### Exercise: a search through crystals that contain lithium for a chosen density

Here we search for a density of 5.01 g/cm³, within 0.40 g/cm³, among 12 crystals that contain lithium. Candidates are calculated one at a time with PBE in VASP. The table below lists the mean atomic mass of each candidate, which is already known.

```
candidate,structure,mean atomic mass (u)
Li3ScPb2,P6/mmm,80.0
LiNbBr2,P4/mmm,64.9
LiF,C222,13.0
LiB2,P-6m2,9.5
Li3B2H9,P-3m1,3.7
LiBC3,I4mm,10.8
Li5Be,P-62m,7.3
LiWS3,P6/mmm,57.4
LiAu,CsCl type,102.0
LiTa3O4,Cmmm,76.7
LiH2,Immm,3.0
LiF,C2,13.0
```

Among crystals that contain lithium, earlier results show the density mostly rising with the mean atomic mass: a higher mean atomic mass usually means a higher density. This guides the search. The first candidate is Li5Be, and its density comes out as 0.75 g/cm³. Since we are below the target, we move to a higher mean atomic mass and try LiWS3, with a mean atomic mass of 57.4 u. This gives 5.08 g/cm³. We are within the tolerance now, so the search stops here with this crystal after two runs.